Screening of indium-doped crystals that contain germanium for change in volume per atom

The search seeks, among 15 indium-doped crystals that contain germanium, one with a change in volume per atom of 1.561 % to within 0.200 %, calculating each candidate in turn with MACE-MPA-0 in MACE.

The distance to the site's neighbours of each candidate, known from earlier calculations, is listed below.

\begin{tabular}{lrrr}
\hline
candidate & crystal structure & defect & mean distance to neighbours (Å) \\
\hline
Ta6SiGe & Pm-3 & In-doped, cell of 32 atoms & 2.9564 \\
HfSiGe2O8 & Pmmm & In-doped, cell of 36 atoms & 2.1325 \\
Si11Ge & P3m1 & In-doped, cell of 48 atoms & 2.5390 \\
Ge2SiN4 & spinel & In-doped, cell of 56 atoms & 2.0994 \\
Si4Ge & Cm & In-doped, cell of 30 atoms & 2.5535 \\
MgGeP2 & I-42d & In-doped, cell of 40 atoms & 2.5916 \\
GeSn & P3m1 & In-doped, cell of 24 atoms & 2.7800 \\
Ge2SnTeSe2 & P3m1 & In-doped, cell of 24 atoms & 2.9160 \\
Si13Ge3 & Cm & In-doped, cell of 32 atoms & 2.5386 \\
Mg2SiGeO6 & R3 & In-doped, cell of 40 atoms & 2.1317 \\
W4Si7Ge & Amm2 & In-doped, cell of 36 atoms & 2.7100 \\
Zn2GeSnO6 & R3 & In-doped, cell of 40 atoms & 2.1006 \\
HfGeSn2N4 & Cm & In-doped, cell of 32 atoms & 2.1603 \\
SiGeSn2O8 & C2/m & In-doped, cell of 36 atoms & 2.1312 \\
Si4Ge3Sn & P3m1 & In-doped, cell of 32 atoms & 2.5636 \\
\hline
\end{tabular}

The choice is guided by earlier results for indium-doped crystals that contain germanium, in which the change in volume per atom is mostly smaller where the distance to the site's neighbours is larger. Calculation begins with In-doped Si13Ge3, whose change in volume per atom is 2.226 %. To lower the result, In-doped W4Si7Ge, with a larger distance to the site's neighbours of 2.7100 Å, is calculated next: 1.460 %. This meets the target of 1.561 % within the tolerance, so the crystal is the one looked for.